### Search over share of P replaced by As for a target volume per atom in Mg2PBr (P-6m2)

Calculations with PBEsol in Quantum ESPRESSO are used to find the share of P replaced by As at which the volume per atom of Mg2PBr (P-6m2) equals 24.228 Å³ to within 0.070 Å³. Runs can only be made at the following settings: 0, 33.3, 66.7 and 100 %.

The initial calculation is made at 100 % and returns 25.691 Å³.
Setting 33.3 % was chosen next. The first run, at the end of the available range, had given a value above the target, which leaves only settings on one side. The run with 33.3 % gives 24.740 Å³.
The change was in the right direction but too small, so 0 % is run next and gives 24.275 Å³.
The search ends here, since the result is close enough to the target. Total: three runs.